The goal is the share of Si replaced by C at which Si3Ge4Sn3 (Cm) has a formation energy of 0.2880 eV/atom, to within 0.0300 eV/atom. Each run uses PBE in VASP 6.6.1. Runs are possible only at 0, 33.3, 66.7 and 100 %.

A first calculation at 100 % gives 0.6183 eV/atom.

The result is too high, and the first run sat at the edge of the range. So only one direction is left. Running 66.7 % gives 0.4659 eV/atom.

By a linear estimate, the target lies at about 28 %. The closest available setting is 33.3 %, and it gives 0.2828 eV/atom.

This is within the tolerance. The search ends.